# Search over biaxial strain in the (0001) plane for a given strain normal to the plane in Al4Te2SeS (P3m1)

PBE+D3(BJ) calculations in VASP are used to find at which biaxial strain in the (0001) plane the strain normal to the plane of Al4Te2SeS (P3m1) equals 0.5 %, within 0.1 %. Calculations can be carried out only at the following settings: -1.6, -0.8, +0.8 and +1.6 %.

A first run at -1.6 % yields 1.1 %. It is known that a crystal that is stretched in a plane usually gets thinner across it. With the current value too high, the search moves to -0.8 %, and the run returns 0.5 %. Here the result falls within the tolerance, which concludes the search.